Among 11 crystals of the Cu3Au type, we seek one whose elastic constant C12 equals 149 GPa within 7 GPa. The elastic constant C12 is computed with PBE in VASP, for a single candidate per run.

The following table gives, for each candidate, the volume per atom as found in earlier calculations.

```json
[
  {"candidate": "GaNi3", "volume per atom (Å³)": 11.517},
  {"candidate": "AlNi3", "volume per atom (Å³)": 11.336},
  {"candidate": "VZn3", "volume per atom (Å³)": 14.031},
  {"candidate": "NiMo3", "volume per atom (Å³)": 14.531},
  {"candidate": "LaPb3", "volume per atom (Å³)": 30.804},
  {"candidate": "YAl3", "volume per atom (Å³)": 19.309},
  {"candidate": "AgSb3", "volume per atom (Å³)": 25.609},
  {"candidate": "LaPd3", "volume per atom (Å³)": 18.925},
  {"candidate": "TiZn3", "volume per atom (Å³)": 15.100},
  {"candidate": "GaFe3", "volume per atom (Å³)": 12.217},
  {"candidate": "TaRu3", "volume per atom (Å³)": 14.795}
]
```

Among crystals of the Cu3Au type, a larger volume per atom mostly goes with a lower elastic constant C12, as earlier results show. We use this to choose which candidate to calculate.

We start with TiZn3 and obtain an elastic constant C12 of 87 GPa.

Since we are below the target, we move to a smaller volume per atom. GaNi3, at 11.517 Å³, gives 150 GPa.

The search is complete: this is the crystal we were after, found after two runs.